Task: among 9 crystals that contain lanthanum, identify one whose band gap is 2.83 eV to within 0.20 eV. The band gap is obtained with r2SCAN+D3(BJ) calculations in VASP, one crystal at a time. All structures were first relaxed using PBEsol. Known values of mean atomic mass for the candidates:

| candidate | mean atomic mass (u) |
|---|---|
| LaAgF4 (P-6m2) | 54 |
| LaBN2 (P-1) | 44 |
| LaAlO3 (Cmcm) | 43 |
| LaCu2 (P6/mmm) | 89 |
| LaAg2 (P6/mmm) | 118 |
| La5Ge3 (P6_3/mcm) | 114 |
| LaAgNCl (R3m) | 74 |
| LaMg2 (P6_3/mmc) | 63 |
| KLaF4 (P-6m2) | 42 |

Earlier results suggest that, for crystals that contain lanthanum, a higher mean atomic mass usually comes with a smaller band gap, so we choose accordingly.

The calculation for LaBN2, taken first, gives 2.49 eV. The result is too low, so a crystal with a lower mean atomic mass comes next: KLaF4, with a mean atomic mass of 42 u. It gives 5.43 eV. Above target, so the next candidate has a higher mean atomic mass. This is LaAlO3, at 43 u, giving 5.01 eV. Hence the search for the target of 2.83 eV ends after three runs with no match. Both the guiding rule and the results obtained call for a mean atomic mass between 43 u and 44 u, and none of the candidates still untried meets this. The nearest was LaBN2's value of 2.49 eV.